We want the strain normal to the plane of Al2SbAs (R3m) to come to 0.80 %, within 0.08 %, and ask which biaxial strain in the (0001) plane achieves this. The answer comes from LDA calculations in VASP 6.6.1. We can carry out runs at -1.5, -0.75, +0.75 and +1.5 % and at no other settings.

Our first calculation is made at -0.75 %. It gives 0.42 %.

So far the value is too low. Physics gives a clear hint here: a crystal that is stretched in a plane usually gets thinner across it. Following that hint, we move to -1.5 % and obtain 0.84 %.

The run at -1.5 %, with 0.84 %, meets the target, and we stop after two runs.